# Finding the share of Sr replaced by Ba at which SrAlSiH (P3m1) reaches a target volume per atom

Here is how I found the share of Sr replaced by Ba at which SrAlSiH (P3m1) has a volume per atom of 19.676 Å³, to within 0.100 Å³. All runs were done with PBEsol in Quantum ESPRESSO 7.5. Bear in mind that the calculations can be set up at 0, 33.3, 66.7 and 100 % and at no other settings.

At 0 %, the first calculation came out at 18.357 Å³.

With the first run at the very end of the range and its value too low, there was just one direction left to go. 66.7 % came next and gave 19.719 Å³.

Since this lies within the tolerance, the search was complete after two runs.